# Biaxial strain in the (001) plane as a control parameter for the band gap of NbAlPb2O6 (Pmm2)

At which biaxial strain in the (001) plane does the band gap of NbAlPb2O6 (Pmm2) reach 2.87 eV, within 0.02 eV? This section answers the question with HSE06@PBE calculations in GPAW. The structures were taken from an earlier relaxation with LDA. Calculations are available only at -1.5, -0.75, 0, +0.75 and +1.5 %.

The first run, at 0 %, gives 2.71 eV. The result lies below the target. To find out which way to move, a second run is made at +0.75 %, giving 2.58 eV. A straight line through the last two runs reaches the target at about -0.92 %. The nearest available setting is -0.75 %, which gives 2.88 eV. This satisfies the tolerance around the target 2.87 eV, and the search concludes after three runs.